# Which pressure brings SnGeSiC (Pmm2) to the wanted lattice parameter a

At which pressure does SnGeSiC (Pmm2) reach a lattice parameter a of 3.1902 Å, within 0.0008 Å? I worked this out with PET-OMAD-S calculations in UPET 0.3.1. Runs are possible at 0, 1.5, 3 and 4.5 GPa and at no setting in between.

I started at 4.5 GPa, which gave 3.1729 Å. With the current value too low, and given that pressure usually shortens the lattice parameters, the sensible next step was 1.5 GPa. It produced 3.1857 Å. From a linear estimate through the last two runs, the target should be at about 0.4 GPa. At 0 GPa, the nearest available setting, the result was 3.1898 Å. Since that falls inside the tolerance, no further runs were needed. In total it took three runs.